# Finding the pressure that gives Te (C2/m) the wanted density

At which pressure does the density of Te (C2/m) come to 6.853 g/cm³, within 0.020 g/cm³? Calculations with PBEsol in VASP 6.6.1 answer this. Calculations can be run only at the following settings: 0, 0.5, 1 and 2 GPa.

A first run at 0 GPa gives 6.784 g/cm³. So far the result is too low. It is known that pressure raises the density, and this points to 1 GPa as the next setting. That run gives 6.907 g/cm³.

Drawing a straight line through the last two results gives about 0.56 GPa for the target. The closest setting that can be run is 0.5 GPa. It gives 6.846 g/cm³. The run at 0.5 GPa, with 6.846 g/cm³, meets the target of 6.853 g/cm³. This took three runs in total.

All of the runs described above appear in the table below, listed in order of execution.

| pressure (GPa) | density (g/cm³) |
|---|---|
| 0 | 6.784 |
| 1 | 6.907 |
| 0.5 | 6.846 |